I want to know at which biaxial strain in the (001) plane the strain normal to the plane of FeNi3B3 (Cc) reaches -0.92 %, within 0.20 %. I answer this with SevenNet-l3i5 calculations in SevenNet. The available runs cover -1.6, -0.8, +0.8 and +1.6 % and nothing in between.

Starting at -0.8 %, I obtain 0.86 %. At this point the value was too high, and it is known that a crystal that is stretched in a plane usually gets thinner across it. Following that, I tried +1.6 %, which gave -1.73 %. From a straight line through the last two runs I expect the target near +0.85 %, so I go to +0.8 %, the closest available. The result is -0.86 %. That is within the tolerance, so I ended the search here after three runs.

Below is the full set of runs mentioned above, from first to last.

\begin{tabular}{lr}
\hline
strain (\%) & normal strain (\%) \\
\hline
-0.8 & 0.86 \\
1.6 & -1.73 \\
0.8 & -0.86 \\
\hline
\end{tabular}